For Sr3Hf2O7 (I4/mmm), the strain along [110] under uniaxial stress is sought at which the volume per atom comes to 15.11 Å³ (within 0.01 Å³). Calculations with SevenNet-l3i5 in SevenNet were used for this. Runs can only be performed at the following settings: -2, -1, 0, +1 and +2 %.

Starting at 0 %, the result is 14.98 Å³. The value so far is too low. Since stretching a crystal usually gives it more volume, the next run uses +2 %, which gives 15.11 Å³. The target of 15.11 Å³ is thus met within tolerance, and the search stops here.